Question: at which strain along [100] under uniaxial stress does the mean nearest-neighbour distance of AlBP2 (P-4m2) reach 2.1156 Å, within 0.0010 Å? Calculations with PBEsol in Quantum ESPRESSO 7.5 are used to find out. The available settings are -2, -1, 0, +1 and +2 %, and no others can be run.

The first setting tried is 0 %, which gives 2.1094 Å.

Current value too low. As stretching a crystal usually moves its atoms apart, +1 % is the setting to try now. It gives 2.1124 Å.

On a linear estimate the target lies at about +2.1 %. The closest setting that can be run is +2 %: 2.1153 Å.

That is within the tolerance of the target, so the search stops here.

Each run from the steps above appears here in sequence.

\begin{tabular}{lr}
\hline
strain (\%) & mean nearest-neighbour distance (Å) \\
\hline
0 & 2.1094 \\
1 & 2.1124 \\
2 & 2.1153 \\
\hline
\end{tabular}